The aim here is to find the pressure at which the band gap of AlGa2In3P6 (Pm) reaches 2.194 eV, within 0.010 eV. Calculations with GLLB-SC in GPAW 26.7.0 provide the answer. These calculations started from structures already relaxed with r2SCAN. Because runs can only be performed at 0, 1.5, 3 and 6 GPa, the question comes down to choosing among these settings.

The first run, at 0 GPa, gives 2.083 eV. Since the opening run was already at an extreme setting and fell short, the search could only move in one direction from there. It turned next to 3 GPa, which yields 2.292 eV. On a linear estimate, the target lies at about 1.6 GPa. The nearest setting that can be used is 1.5 GPa, and it gives 2.196 eV. This result is close enough to the target of 2.194 eV, and the search stops.